This search looks for the share of Nb replaced by Hf at which the density of states near the Fermi level of Nb3B2 (P4/mbm) comes to 0.592 states/eV per atom, to within 0.020 states/eV per atom. SCAN calculations, run in VASP. These calculations start from structures relaxed with r2SCAN. The grid of settings is fixed at 0, 16.7, 50, 83.3 and 100 %, so every run has to use one of these.

Starting at 0 %: 0.293 states/eV per atom.

Starting at an end of the range gave a value that was too low. That leaves settings on one side only. The next run uses 50 % and gives 0.581 states/eV per atom.

This result is close enough to 0.592 states/eV per atom, and the search ends.